Tuning the volume per atom of WTeS (P-6m2) by pressure

For WTeS (P-6m2), the pressure giving a volume per atom of 18.95 Å³, within 0.08 Å³, is located through PBE+D3(BJ) calculations in VASP 6.6.1. Runs are possible only at 0, 1.5, 3 and 6 GPa.

The search begins at 0 GPa, with a result of 20.54 Å³. Pressure lowers the volume per atom. As the value is too high, 3 GPa is the next setting to try. It gives 19.59 Å³.

From a straight line through the last two points, the target lies near 5.0 GPa. At 6 GPa, the nearest setting, the result is 18.92 Å³. That meets the target within the tolerance. The search stops here after three runs.